The question here is at which biaxial strain in the (0001) plane the volume per atom of Sc2GeSb2Se7 (P-3m1) reaches 25.75 Å³, within 0.05 Å³. We answer it with rev-vdW-DF2 calculations in VASP. Only a fixed set of settings is available for runs, namely -1.5, -0.75, 0, +0.75 and +1.5 %.

The first result, at 0 %, is 25.30 Å³.

Running +1.5 % next gives 25.76 Å³. The choice of side comes from the fact that stretching a crystal usually gives it more volume, and the value before it was too low. With that, the result is inside the tolerance and no further runs are needed.